The search concerns which of 11 crystals that contain sulfur has a volume per atom of 17.054 Å³ to within 0.400 Å³. Candidates are evaluated one by one using PBEsol in VASP 6.6.1. The candidates are listed below together with their known mean atomic masses.

<table>
<tr><th>candidate</th><th>structure</th><th>mean atomic mass (u)</th></tr>
<tr><td>Li2VSeS</td><td>Cmm2</td><td>35.2</td></tr>
<tr><td>NaAgH2S2</td><td>Pm</td><td>32.8</td></tr>
<tr><td>SrHg4S5</td><td>R-3m</td><td>105.0</td></tr>
<tr><td>MgCd4Se4S</td><td>Imm2</td><td>82.2</td></tr>
<tr><td>ZnGeS2</td><td>R-3m</td><td>50.5</td></tr>
<tr><td>CdPtS2</td><td>P4/mmm</td><td>92.9</td></tr>
<tr><td>Zr2HfVS8</td><td>C222</td><td>55.7</td></tr>
<tr><td>LiPt2S3</td><td>R-3m</td><td>82.2</td></tr>
<tr><td>Ba2CeCrS6</td><td>P4/mmm</td><td>65.9</td></tr>
<tr><td>Sn2Pb4TeSeS4</td><td>C2</td><td>116.8</td></tr>
<tr><td>Zn2Cd2TeS3</td><td>R3m</td><td>72.4</td></tr>
</table>

In previous results for crystals that contain sulfur, the mean atomic mass and the volume per atom tend to rise together, so a higher mean atomic mass is taken to indicate a larger volume per atom when candidates are selected. The first candidate, Ba2CeCrS6, yields a volume per atom of 24.916 Å³. A lower mean atomic mass is sought next because the value is too high, and NaAgH2S2, with a mean atomic mass of 32.8 u, gives 17.162 Å³. This result is within the tolerance, so this crystal was identified as the one sought.